At what biaxial strain in the (11-20) plane does AlGa2As2P (P3m1) reach a strain normal to the plane of -0.740 %, within 0.080 %? I addressed this with a series of r2SCAN calculations in the unnamed code. Calculations can be carried out only at the following settings: -1.5, -0.75, +0.75 and +1.5 %.

The first run, at -0.75 %, gave 0.418 %. It is known that a crystal that is stretched in a plane usually gets thinner across it. As my value so far was too high, I moved to +0.75 %, where the calculation gave -0.388 %. The last two runs, joined by a straight line, point to about +1.41 %. At +1.5 %, the closest available setting, I obtained -0.747 %. This lies within the tolerance around the target of -0.740 %, so I ended the search after three runs.